### Identifying a crystal with a given elastic constant C33 among crystals of two elements

Which of 16 crystals of two elements has an elastic constant C33 of 67.3 GPa, within 10.0 GPa? The elastic constant C33 is calculated for one candidate at a time with SevenNet-0 in SevenNet 0.13.0.

Values of the mean nearest-neighbour distance are already available for all candidates from earlier calculations and are summarized in the following table.

| candidate | mean nearest-neighbour distance (Å) |
|---|---|
| Hf5Cd (P-62m) | 3.13 |
| MoC (WC type) | 2.21 |
| Zr3Au4 (R-3) | 2.81 |
| ZnAl3 (P6_3/mmc) | 2.79 |
| Y2O3 (P-3m1) | 2.29 |
| WB3 (R-3m) | 1.88 |
| Sn3Sb (I-42d) | 3.08 |
| CuAg (WC type) | 2.75 |
| RhTe (NiAs type) | 2.75 |
| IrRu6 (P-3m1) | 2.69 |
| Ni5Au3 (I4/mmm) | 2.64 |
| AlN (wurtzite) | 1.90 |
| HfO2 (I4_1/amd) | 2.07 |
| CoCu7 (P-6m2) | 2.37 |
| AlP (wurtzite) | 2.38 |
| TiAl (P4/mmm) | 2.83 |

Earlier results for crystals of two elements show a tendency for the elastic constant C33 to be lower when the mean nearest-neighbour distance is larger. This is used to guide the selection.

A first calculation for IrRu6 yields 375.2 GPa.

The value exceeds the target, so we turn to a larger mean nearest-neighbour distance and calculate Sn3Sb (3.08 Å), which yields 71.3 GPa.

This value agrees with the target of 67.3 GPa within the tolerance, so this crystal is the one looked for.